At which share of P replaced by Sb does the lattice parameter a of Ga5AsP4 (Cm) reach 6.787 Å, within 0.030 Å? Calculations with PBEsol in the unnamed code answer the question. Calculations are available only at 0, 12.5, 50, 87.5 and 100 %.

At 50 %, the first calculation gives 7.043 Å. Too high so far. A second run at 87.5 % is needed to see which way to go, and it gives 7.288 Å. On a straight line through the last two runs, the target falls at roughly 11 %. The next run is therefore at 12.5 %, which gives 6.789 Å. The result is within the tolerance, and with that the search is complete after three runs.